There are 11 crystals that contain lead to choose from. The target is a density of states near the Fermi level of 0.205 states/eV per atom, with a tolerance of 0.020 states/eV per atom. The candidates are calculated one after another with TPSS in VASP. The structures used here come from an earlier relaxation with PBE.

The mean atomic mass is already known for every candidate. It is listed in the table below.

```
candidate   structure  mean atomic mass (u)
PbBi             C2/m                208.09
Mn2CdFe4Pb       R-3m                 81.61
TiRuPb2O6      P4/mmm                 65.93
CdPbH4         P4/mmm                 53.94
TiVPb2O6       P4/mmm                 60.92
GePb            I-4m2                139.91
TiMnPb2O6      P4/mmm                 61.32
GePb3C2          P3m1                119.71
PbBi             R-3m                208.09
PbBi        CsCl type                208.09
GeSn2Pb2          R3m                144.89
```

We use a trend to guide the search. For crystals that contain lead, earlier results link a higher mean atomic mass to a higher density of states near the Fermi level in most cases.

The first candidate is Mn2CdFe4Pb. Its density of states near the Fermi level comes out as 1.138 states/eV per atom.

The value lies above the target. A crystal with a lower mean atomic mass is therefore next. This is CdPbH4, at 53.94 u. The result is 0.083 states/eV per atom.

A straight line through the last two results puts the target at a mean atomic mass of about 57.14 u. Of the remaining candidates, TiVPb2O6 comes nearest, with 60.92 u. It gives 0.205 states/eV per atom.

The result lies within the tolerance. This crystal is the answer, found after three runs.